**Selecting from crystals of space group R3 by their minimum direct gap**

Among 8 crystals of space group R3, which one reaches a minimum direct gap of 2.6 eV within 0.1 eV? The minimum direct gap is calculated for a single candidate at a time, using rSCAN in GPAW. The geometries were not relaxed in this step, but earlier with PBE.

The mean atomic mass of each candidate is already known and is listed below.

```
candidate	mean atomic mass (u)
Mg2TiSiO6	22
Li2TaNbS6	48
ScIn3O6	49
AlBi3O6	75
AlIn3O6	47
Sc3AlO6	26
AlGa2InO6	38
Al2GaInO6	33
```

Earlier results for crystals of space group R3 show that those with a higher mean atomic mass mostly have a smaller minimum direct gap, and we use this to guide the choice.

Starting with Sc3AlO6, we get 4.9 eV.

The result is above the target, so we pick a crystal with a higher mean atomic mass. ScIn3O6, at 49 u, gives 2.6 eV.

Its value matches the target of 2.6 eV within the tolerance, so this is the crystal the search was meant to find.